### Finding a crystal with a given change in volume per atom among gallium-doped crystals that contain oxygen

This section searches 10 gallium-doped crystals that contain oxygen for one with a change in volume per atom of 1.76 %, to within 0.10 %. Candidates are calculated one at a time with PET-OMat-S in UPET 0.3.1. For each candidate, the distance to the site's neighbours is already known from earlier calculations. These values are listed below.

| candidate | crystal structure | defect | mean distance to neighbours (Å) |
|---|---|---|---|
| NiCuO4 | Imma | Ga-doped, cell of 24 atoms | 2.0046 |
| ZnWO4 | P2/c | Ga-doped, cell of 24 atoms | 2.0401 |
| ZnGeO3 | R3c | Ga-doped, cell of 40 atoms | 2.0182 |
| Cu2GeO4 | I4_1/amd | Ga-doped, cell of 28 atoms | 1.8843 |
| Na2GeO3 | Cmc2_1 | Ga-doped, cell of 36 atoms | 1.8734 |
| SnC3O8 | C2 | Ga-doped, cell of 24 atoms | 1.8888 |
| Mg2GeO4 | spinel | Ga-doped, cell of 56 atoms | 1.8985 |
| MgZn2CdO4 | Pm | Ga-doped, cell of 32 atoms | 1.8986 |
| GeSnO4 | P-42_1m | Ga-doped, cell of 24 atoms | 2.0159 |
| PbO2 | P4_2/mnm | Ga-doped, cell of 24 atoms | 2.0533 |

Earlier results for gallium-doped crystals that contain oxygen indicate that a larger distance to the site's neighbours mostly goes together with a smaller change in volume per atom. The choice of candidates was based on this. As a starting point, Ga-doped ZnGeO3 is calculated, giving a change in volume per atom of 0.81 %. Since the result lies below the target, the next candidate should have a smaller distance to the site's neighbours. This is Ga-doped NiCuO4, with 2.0046 Å, and its calculation gives 1.69 %. With this result the search is complete: this crystal is the one that was looked for, and it took two runs to find it.